Matching a target band gap within crystals of space group P4mm that contain oxygen

One at a time, candidates from 10 crystals of space group P4mm that contain oxygen are calculated with PW91 in GPAW, until one shows a band gap of 2.278 eV within 0.030 eV. Before these calculations, the structures were relaxed with a different method, PBEsol. Below, each candidate is listed with its mean atomic mass, which is known beforehand.

```
candidate  mean atomic mass (u)
Ta3NbO10                   56.8
SrCaTi2O6                  31.9
SrTi2PbO6                  48.7
ZrTiPb2O6                  64.9
PbZrO3                     69.3
PbTiO3                     60.6
ZrHfPb2O6                  78.0
BaTi2PbO6                  53.6
HfPbO3                     86.7
Ta3SbO10                   58.9
```

Among crystals of space group P4mm that contain oxygen, a higher mean atomic mass has mostly gone with a larger band gap in earlier results, and the search uses this as a guide.

1. The calculation for BaTi2PbO6, the first candidate, gives 1.835 eV.
2. That is too low, so a crystal with a higher mean atomic mass comes next: ZrHfPb2O6, whose mean atomic mass is 78.0 u. It gives 2.195 eV.
3. By a linear estimate from the last two results, the target lies near a mean atomic mass of 83.6 u. The closest remaining candidate is HfPbO3 (86.7 u), which gives 2.257 eV.

With this result the target is met, and the search among the crystals is complete.